Target: a mean nearest-neighbour distance of 1.995 Å, within 0.030 Å, among 15 crystals of space group R-3c that contain oxygen. Calculations run one candidate at a time, with r2SCAN in the unnamed code.

The table gives the mean atomic mass of each candidate, known in advance.

| candidate | mean atomic mass (u) |
|---|---|
| ScCoO3 | 30.4 |
| InBO3 | 34.7 |
| LiWO3 | 47.8 |
| NiCO3 | 23.7 |
| Y2O3 | 45.2 |
| YGaO3 | 41.3 |
| Gd2O3 | 72.5 |
| AlGaO3 | 28.9 |
| LiOsO3 | 49.0 |
| SrHfO3 | 62.8 |
| Cs6Br3ClO | 99.0 |
| GaBO3 | 25.7 |
| LuGaO3 | 58.5 |
| ScAlO3 | 24.0 |
| AlInO3 | 38.0 |

The choice follows earlier results for crystals of space group R-3c that contain oxygen: those with a higher mean atomic mass mostly have a larger mean nearest-neighbour distance as well.

First candidate: InBO3, with a mean nearest-neighbour distance of 1.535 Å. To raise the result, the next crystal has a higher mean atomic mass: LuGaO3, at 58.5 u. Its calculation gives 2.000 Å. This is the crystal sought, and the search ends.